At what biaxial strain in the (11-20) plane does the strain normal to the plane of LaLuO3 (P3m1) come to 1.7 %, to within 0.2 %? I looked for it with r2SCAN, run in VASP. Any run would have to use one of -1.6, -0.8, +0.8 and +1.6 %.

I started at +1.6 %. That gives −1.7 %.

Right now the value is too low. Since a crystal that is stretched in a plane usually gets thinner across it, I moved to +0.8 %. The value there is −0.9 %.

A straight line through the last two runs reaches the target at about −1.80 %. The nearest available setting is −1.6 %, which gives 1.8 %.

That is within the tolerance, so the search stops here.